## Minimum direct gap of Mg3ZnO4 (P4/mmm) as a function of biaxial strain in the (001) plane

Question: at which biaxial strain in the (001) plane does the minimum direct gap of Mg3ZnO4 (P4/mmm) reach 4.386 eV, within 0.008 eV? Answered by calculations with r2SCAN in VASP. The admissible settings are -2.4, -1.6, -0.8 and 0 %, and no others.

First run, at -0.8 %: 4.452 eV. Above the target, with no direction known from a single run. Run 2, at -2.4 %: 4.552 eV. By a straight line through the last two points, the target lies at about +0.26 %. Next run at 0 %, the nearest possible setting, gives 4.391 eV. This is close enough to the target, and the search ends here after three runs.